### Finding a target elastic constant C13 among crystals that contain tin

Among 11 crystals that contain tin, we looked for one with an elastic constant C13 of 79 GPa, within 2 GPa. The elastic constant C13 was calculated with MACE-MPA-0 in MACE, candidate by candidate.

We started from earlier results. The table gives the mean nearest-neighbour distance for each candidate.

| candidate | structure | mean nearest-neighbour distance (Å) |
|---|---|---|
| Si3Sn2C3 | P3m1 | 1.98 |
| Zr2AuIrSn2 | R3m | 2.73 |
| Li2SnPb | P4/mmm | 3.05 |
| CdCu3SiSnO8 | R3m | 1.89 |
| YTaNi2Sn2 | R3m | 2.56 |
| Ni6Cu2AuSn3 | P-3m1 | 2.57 |
| InCoSn2 | P-6m2 | 2.68 |
| Mg2Zn2Ge3SnO12 | R3 | 1.95 |
| La2AgAu4Sn | R-3m | 3.08 |
| Si4Ge2SnC3 | P3m1 | 2.15 |
| PtSi5SnC5 | P3m1 | 1.95 |

The choice followed earlier results for crystals that contain tin. In these, the elastic constant C13 was mostly lower where the mean nearest-neighbour distance was larger.

The search began with Si3Sn2C3, which gave 61 GPa.

Too low. The next candidate needed a smaller mean nearest-neighbour distance. CdCu3SiSnO8 had 1.89 Å and gave 95 GPa.

Above the target. A crystal with a larger mean nearest-neighbour distance was needed. We took Mg2Zn2Ge3SnO12 (1.95 Å), which gave 78 GPa.

This was the crystal we were looking for. The search stopped.